This search asks which of 11 crystals of space group I-4m2 has an estimated Vickers hardness of 4.1 GPa to within 0.2 GPa. Candidates are calculated one by one with PBE, using VASP. Here are the bulk moduli of the candidates, from calculations done before.

```
candidate,bulk modulus (GPa)
Al5As2P3,76
AlGa2Sb3,46
In3As2P,52
In5Sb3As2,41
Ga3AsP2,71
GaIn2Sb3,39
AlIn2N3,143
AlIn2P3,67
AlIn2As3,54
AlIn2As2P,58
AlGa2As2P,68
```

Earlier work on crystals of space group I-4m2 shows that their estimated Vickers hardnesses mostly grow with their bulk moduli, so the bulk modulus of a candidate is a fair guide to its estimated Vickers hardness.

The first candidate is In5Sb3As2, and its estimated Vickers hardness comes out as 3.2 GPa.

That falls short. A crystal with a higher bulk modulus is next, namely AlIn2As3 at 54 GPa, giving 4.4 GPa.

From the last two results, a linear estimate suggests a bulk modulus of about 51 GPa. We take In3As2P, the nearest remaining crystal at 52 GPa, and get 4.0 GPa.

The search ends here, since this crystal is the one sought.